# Finding a crystal with a chosen volume per atom among crystals of space group P4/mmm

Which of 8 crystals of space group P4/mmm had a volume per atom of 14.93 Å³, within 0.10 Å³? To find out, we calculated the volume per atom of one candidate at a time, using LDA in VASP.

The table below lists the mean atomic mass of each candidate, which was already known before the search.

| candidate | mean atomic mass (u) |
|---|---|
| MoTe2O9 | 41 |
| Sr2ZrSnO6 | 48 |
| CsIn4Se3 | 104 |
| TiTaW2Mo4 | 123 |
| Mg2ZrSnO6 | 35 |
| NaInO | 51 |
| ZrHf2Ge3O9 | 54 |
| TaAl6W | 66 |

Our choice was guided by earlier results for crystals of space group P4/mmm. In those, a higher mean atomic mass had mostly come with a larger volume per atom.

Our first calculation was for MoTe2O9, which gave 13.43 Å³.

This was too low, so next we chose a crystal with a higher mean atomic mass: Sr2ZrSnO6, whose mean atomic mass is 48 u. It gave 13.43 Å³.

We were below the target. Following the rule of thumb, we tried ZrHf2Ge3O9, whose mean atomic mass of 54 u is higher. The result was 13.18 Å³.

The result for ZrHf2Ge3O9 moved away from the target, against the rule of thumb. So the mean atomic mass was not all that mattered. We continued the search. Since the value was too low, the next candidate needed a higher mean atomic mass. We took TaAl6W (66 u), which gave 14.96 Å³.

This was the crystal we had been looking for, so the search stopped here.